# Tuning the density of Zr2Hf3Te5S5 (P3m1) by biaxial strain in the (0001) plane

The question was at which biaxial strain in the (0001) plane the density of Zr2Hf3Te5S5 (P3m1) reaches 6.266 g/cm³, within 0.007 g/cm³. We answered it with r2SCAN+D3(BJ) calculations in VASP 6.6.1. The possible settings were 0, +0.5, +1 and +1.5 %, and runs were restricted to these.

We started at 0 %, which gave 6.357 g/cm³. Because stretching a crystal usually lowers its density and the last result was too high, the next setting followed directly: +0.5 %. Its run gave 6.312 g/cm³. Drawing a straight line through the last two results put the target near +1.01 %. The closest setting we could use was +1 %. It gave 6.268 g/cm³. It lay within the tolerance, and the search stopped there.